**Search for the strain along [110] under uniaxial stress at which SmS (rock salt) reaches a set transverse strain**

Using UPET 0.3.1 with PET-OMat-S, I determine at which strain along [110] under uniaxial stress the transverse strain of SmS (rock salt) is -0.39 %, to within 0.09 %. My calculations are restricted to the settings -2, -1, +1 and +2 %, so I cannot evaluate any value in between.

I begin with a run at -1 % and obtain 0.45 %. So far the value is too high. It is known that a crystal that is stretched in one direction usually shrinks across it. I therefore choose +2 % as the next setting and obtain -0.86 %. I estimate the target at about +0.9 % with a straight line through the previous two runs. Running at +1 %, the nearest setting, I obtain -0.45 %. This is close enough to -0.39 %, so no further run is needed.

The following table records each of the runs above, in the order in which they were made.

```
strain (%)  transverse strain (%)
-1                           0.45
2                           -0.86
1                           -0.45
```